We search 10 films that contain aluminium for a crystal with an ionisation energy of 6.5 eV, accepting deviations up to 0.1 eV. Each candidate is calculated separately with RPBE in SIESTA 5.4.2. The structures used here were not relaxed in the present calculations but had previously been relaxed with PBEsol. The table below gives, for each candidate, the band gap obtained in earlier calculations.

```
candidate,crystal structure,film,band gap (eV)
LiAlO2(001),P4_12_12,14.1 Å,4.06
Al5AsP2N2(11-20),R3m,7.1 Å,1.38
Y2AlInN4(11-20),P3m1,3.6 Å,1.77
AlInO3(010),Cc,6.1 Å,2.17
AlGaO3(11-20),R3c,7.3 Å,2.35
Al4SiO8(001),C2/m,14.8 Å,2.70
AlIn2Cu3O6(100),C2/m,15.2 Å,0.48
Li2AlAuAs2(11-20),R3m,4.3 Å,1.87
AlIn3P4(11-20),P3m1,8.1 Å,1.90
Al3As2P(100),I-4m2,4.0 Å,2.01
```

The choice of candidate follows a trend seen in earlier results for films that contain aluminium: where the band gap is larger, the ionisation energy is mostly higher as well.

The calculation for AlIn2Cu3O6(100), the first candidate, yields 4.7 eV. This is too low, so the next candidate should have a larger band gap. We choose AlIn3P4(11-20), whose band gap is 1.90 eV, and obtain 5.3 eV. Since the result lies below the target, we turn to a crystal with a larger band gap, namely Al4SiO8(001) at 2.70 eV. It gives 6.4 eV. The crystal therefore matches the target within the tolerance and is the one the search was looking for.